For 13 crystals that contain gallium I look for a band gap of 2.837 eV, allowing 0.100 eV. The band gap is calculated in Quantum ESPRESSO with PBE, one candidate after another. Before these calculations I relaxed the crystal structures with a different method, PBEsol. Known beforehand is the mean atomic mass of each candidate. It is listed here.

```
candidate            mean atomic mass (u)
LaYGa2O6 (P4/mmm)                   46.33
Al2GaInSb2As2 (Pm)                  78.98
GaInCu2S4 (I-4)                     54.98
Ga2Tl2TeSeS2 (Pma2)                102.36
ScGaO3 (P3m1)                       32.54
Al2Ga5SbAs6 (R3m)                   69.56
GaAlAs2 (Pmn2_1)                    61.64
ScGaN2 (Fd-3m)                      35.67
ScGaIn4N6 (C2/m)                    54.83
GaAl3N4 (P3m1)                      25.84
Ti12GaIn2Sn (P-6m2)                 62.03
Al3GaSbAs2P (Pm)                    56.66
GaAlN2 (Pmn2_1)                     31.18
```

For crystals that contain gallium, earlier results show that a smaller band gap mostly comes with a higher mean atomic mass. This guides my choice among the candidates.

For GaAl3N4, the first candidate, the result is 3.354 eV.

To bring the value down I take ScGaN2, whose mean atomic mass of 35.67 u is higher. It yields 1.383 eV.

A linear estimate from the last two results places the target near a mean atomic mass of 28.42 u. The closest remaining candidate is GaAlN2 (31.18 u). It gives 2.950 eV.

That is too high, so I turn to a crystal with a higher mean atomic mass: ScGaO3, whose mean atomic mass is 32.54 u. It gives 2.814 eV.

This crystal fits 2.837 eV, and it ends the search after four runs.